This section searches 12 crystals of space group Cm for a volume per atom of 28.986 Å³, with a tolerance of 0.700 Å³. The volume per atom of each candidate is computed in turn with VASP at the LDA level. Each candidate is listed below with its known mean atomic mass.

\begin{tabular}{lr}
\hline
candidate & mean atomic mass (u) \\
\hline
AlGa2InSb4 & 96.0 \\
Ga2Cd3GeO8 & 48.4 \\
SnPb5Se3S3 & 124.0 \\
Ge2Sb2Te5 & 114.1 \\
InAlN2 & 42.5 \\
ZnCd3TeSe2S & 90.0 \\
Y2Sc4InN7 & 40.8 \\
TaNb5P6 & 69.3 \\
Zr6HfCN6 & 58.7 \\
Fe2Co2NiPd & 65.8 \\
Zn6Te3SeS2 & 76.5 \\
AlIn3As4 & 83.9 \\
\hline
\end{tabular}

The choice was guided by earlier results for crystals of space group Cm, in which a higher mean atomic mass mostly comes with a larger volume per atom.

For the first candidate, Zn6Te3SeS2, the result is 23.151 Å³.

Too low a value calls for a higher mean atomic mass. The next candidate, AlGa2InSb4 with 96.0 u, gives 29.442 Å³.

Since the result agrees with 28.986 Å³, this crystal is the one that was looked for.